### Selecting crystals that contain copper by elastic constant C12

The elastic constant C12 of 11 crystals that contain copper is calculated one by one with PBEsol in the unnamed plane-wave code until one comes to 81.3 GPa within 5.0 GPa.

The table lists the formation energy of every candidate, taken from earlier calculations.

```
candidate	formation energy (eV/atom)
Cu3Pd3Sn2 (P-6m2)	-0.291
CoCu (WC type)	0.156
CuAgRhIr (P3m1)	0.159
AlCu2AgTe4 (I-42m)	-0.122
Al3NiCuRu (P3m1)	-0.517
ZrTaCu2 (P-6m2)	0.235
Ta2CuW (P4/mmm)	0.036
Li4CuF5 (I4/mmm)	-2.463
ZrCuN2 (P3m1)	-0.644
Al3CuP2S2 (P-4m2)	-0.696
AlGaCu2O4 (R-3m)	-1.737
```

Within crystals that contain copper, earlier data link a higher formation energy with a higher elastic constant C12 in most cases. This guides the choice, and the rule is not applied beyond crystals that contain copper.

1. First candidate: ZrCuN2, giving 161.2 GPa.
2. The result exceeds the target. Next is AlGaCu2O4, whose formation energy is lower at -1.737 eV/atom, and it gives 83.2 GPa.

The search stops here, since this crystal meets the target. Total: two runs.